At which pressure does the band gap of ZnSiN2 (P3m1) equal 1.883 eV, within 0.020 eV? G0W0@PBEsol calculations in VASP are used to answer this. The geometries were taken from earlier relaxations with PBE. Runs are available at 0, 3, 6 and 9 GPa and at no intermediate or further settings.

The first run, at 0 GPa, gives 1.757 eV. The first run used a setting at one end of the available range, and the result was too low. Only settings on one side are therefore left, and 3 GPa was run next. It gave 1.878 eV. Since this is close enough to 1.883 eV, the search is complete.